Here we search 11 crystals that contain gallium for an effective hole mass of 0.27 mₑ. The tolerance is 0.01 mₑ. We calculate one candidate after the other with r2SCAN+D3(BJ) in VASP 6.6.1.

Earlier calculations give the minimum direct gap of each candidate. Here they are.

```
candidate,minimum direct gap (eV)
Ga3SbTe4Se2 (Pm),0.824
Ga4TeSeS2 (P3m1),0.836
Ga5InSe6 (Cm),1.265
GaInS2 (P6_3mc),1.501
AlGa2BN4 (Pmm2),2.761
Al2Ga6Te3Se3S2 (Pm),1.325
GaTlS2 (P3m1),0.775
Ga4Se3S (Cm),1.592
GaInSe2 (P-6m2),1.013
Ga4SeS3 (Cm),1.849
GaIn5Te3Se3 (Cm),0.764
```

Among crystals that contain gallium, a larger minimum direct gap mostly goes with a larger effective hole mass, according to earlier results. That helps us pick the next candidate.

1. We begin with GaInS2 and get 0.40 mₑ.
2. Too high. The next candidate should have a smaller minimum direct gap. We choose Al2Ga6Te3Se3S2, whose minimum direct gap is 1.325 eV, and get 0.38 mₑ.
3. We are above the target. So we look for a smaller minimum direct gap. GaInSe2, at 1.013 eV, gives 0.30 mₑ.
4. Draw a straight line through the last two results. It reaches the target near a minimum direct gap of 0.896 eV. The closest remaining candidate is Ga4TeSeS2 (0.836 eV), and it gives 0.27 mₑ.

That is close enough to 0.27 mₑ. This crystal is the one we wanted.